Calculations with PBE in VASP were performed for one candidate at a time, to identify which of 13 crystals of the NiAs type has a Drude plasma energy of 6.772 eV within 0.200 eV.

For each candidate, the volume per atom is available from earlier calculations and is given in the following table.

| candidate | volume per atom (Å³) |
|---|---|
| VP | 13.36 |
| FePd | 13.92 |
| TaN | 10.76 |
| PdBi | 23.26 |
| AuSn | 23.87 |
| NbCu | 16.64 |
| FeSb | 17.50 |
| AlCo | 12.33 |
| PtBi | 23.66 |
| RhBi | 21.62 |
| NiSb | 17.63 |
| CuRh | 13.28 |
| CuSn | 19.38 |

Earlier results for crystals of the NiAs type show that those with a larger volume per atom mostly have a higher Drude plasma energy. This trend guided the choice of candidates. First, CuRh was calculated. The result is 5.987 eV. To raise the result, a candidate with a larger volume per atom was selected: NbCu, with 16.64 Å³. It gives 2.787 eV. The result for NbCu moved away from the target, contrary to the rule of thumb, so the volume per atom alone does not determine the outcome. The search was continued. To raise the result, a candidate with a larger volume per atom was selected: AuSn, with 23.87 Å³. It gives 7.185 eV. The linear estimate from the last two results is a volume per atom of about 23.19 Å³. The closest remaining candidate is PdBi, with 23.26 Å³, and it yields 6.757 eV. This crystal is the one sought, and the search ends after four runs.